Calculations with r2SCAN in VASP 6.6.1 are used to determine the biaxial strain in the (100) plane at which the mean nearest-neighbour distance of Sc3AlN4 (Pmmm) equals 2.160 Å, within a tolerance of 0.001 Å. Runs are available at -0.75, 0, +0.75 and +1.5 % and at no other settings.

At 0 %, the calculation yields 2.166 Å.

Because the current value is too high and stretching a crystal usually moves its atoms apart, the setting is moved accordingly. The run at -0.75 % gives 2.160 Å.

With this value the target of 2.160 Å is met within the tolerance, and the search is finished.